We ask at which pressure the volume per atom of ZnTe (wurtzite) reaches 25.939 Å³, within 0.100 Å³, and answer this with PBEsol calculations in VASP 6.6.1. Runs are available at 0, 1.5, 3 and 4.5 GPa and at no other settings.

Beginning at 0 GPa, we find 27.952 Å³. The value so far is too high. Since pressure lowers the volume per atom, the next run moved to 3 GPa, which gave 26.511 Å³. From a straight line through the last pair of results, the target should be reached near 4.2 GPa. The nearest setting available to us is 4.5 GPa, and it yields 25.921 Å³. This is close enough to 25.939 Å³ to satisfy the tolerance, and the search stops at this point.